In this example we wanted to know at which biaxial strain in the (100) plane the median optical transition energy of BeO (P4_2/mnm) reached 13.310 eV, within 0.020 eV. We answered this with PBEsol calculations in VASP. We restricted ourselves to 0, +1, +2 and +3 %, because no calculations could be carried out at any other setting.

We started at +1 % and got 13.579 eV.

We were above the target and did not yet know the direction, so we tested +3 %. The result was 13.324 eV. That result fell within the tolerance of the target, and we ended the search after two runs.